## Matching a wanted minimum direct gap across crystals that contain aluminium

Sought among 10 crystals that contain aluminium: a minimum direct gap of 0.59 eV, within 0.10 eV. Candidates are calculated one at a time with LDA in SIESTA. Known formation energies of the candidates, taken from earlier calculations, are listed below.

```
candidate,formation energy (eV/atom)
LiAlC2O6 (R-3),-2.2641
AlInP2 (R3m),-0.3804
Al2GaInN4 (Cm),-1.2552
AlGaCu2Se4 (I-4),-0.4905
Zn2Al3InO8 (R-3m),-2.7254
Al3Ga2InSb6 (Pm),-0.1344
Al2GaAs3 (I-4m2),-0.4392
Al5AsP4 (R3m),-0.5857
AlAgSeS (Cc),-0.7135
Al2TeSe (P-6m2),-0.4978
```

Previous results for crystals that contain aluminium mostly pair a higher formation energy with a smaller minimum direct gap, and candidates are chosen accordingly.

AlInP2 first. Its minimum direct gap comes out as 1.68 eV. The result is too high, which points to a higher formation energy. The next candidate is therefore Al3Ga2InSb6, with a formation energy of -0.1344 eV/atom, and it gives 0.58 eV. This crystal is the one looked for, and the search ends here.